**Adjusting pressure to reach a chosen lattice parameter a in Si4C (C2/m)**

Aim of this series: the pressure giving Si4C (C2/m) a lattice parameter a of 11.648 Å within 0.010 Å, found from runs with PBEsol in VASP 6.6.1. Only the settings 0, 3, 6 and 9 GPa were available for runs.

First run at 0 GPa: 11.739 Å. Result too high. Because pressure usually shortens the lattice parameters, the search moved to 6 GPa, which returned 11.563 Å. From a straight line through the last two points, the target lay at about 3.1 GPa. At 3 GPa, the nearest available setting, the result was 11.647 Å. The search ended here, since the result was inside the tolerance. Total: three runs.